Using MACE-MPA-0 in MACE, we will search for the share of As replaced by P at which the Debye temperature of Al2Ga2InAs5 (Cm) comes to 333.2 K, allowing a deviation of 10.0 K. You cannot pick any value you like here. Runs are possible at 20, 60, 80 and 100 %, and at no other settings.

At 60 %, the first run comes out at 360.4 K.

Since the result is too high and a single run cannot show the direction, we try 20 % next, which gives 312.1 K.

No setting gives a result within the tolerance. The two neighbours 20 % and 60 % have results on either side of the target of 333.2 K, and 20 % is the closer of them with 312.1 K. A straight line between the two results would meet the target at about 37 %.